# Finding a target transverse speed of sound among crystals that contain hafnium

Which of these 14 crystals that contain hafnium reaches a transverse speed of sound of 3.32 km/s, to within 0.08 km/s? Candidates were calculated one by one, PBEsol in Quantum ESPRESSO.

Known beforehand for each candidate is its mean atomic mass:

```
candidate              mean atomic mass (u)
HfSiC2 (P6_3mc)                       57.65
HfAlNi2 (Heusler)                     80.71
HfMoSi (P3m1)                        100.84
Zr2HfTiN4 (P4/mmm)                    58.10
Hf3TiNi4Si4 (P-43m)                   77.54
HfRuTe (half-Heusler)                135.72
HfTa3C4 (Pm-3m)                       96.17
ZrHfCN (P4/mmm)                       73.93
ZrHfN2 (P-6m2)                        74.43
Zr3HfN4 (Pm-3m)                       63.52
HfSe (WC type)                       128.73
HfMoN2 (P-6m2)                        75.61
HfMoN (P3m1)                          96.15
HfPdGe (half-Heusler)                119.18
```

Previous results for crystals that contain hafnium say that a higher mean atomic mass mostly means a lower transverse speed of sound, at least within this group. The search relies on that.

First candidate: HfSe, with a transverse speed of sound of 2.73 km/s. That is below target. Next is HfPdGe, with a lower mean atomic mass of 119.18 u. Result: 2.37 km/s. The result for HfPdGe moved away from the target, against the rule of thumb, so mean atomic mass is not the only factor. Since the value is too low, a lower mean atomic mass is needed. HfMoN, with 96.15 u, gives 3.29 km/s. That is close enough to 3.32 km/s to be within the tolerance, so this crystal is the one sought.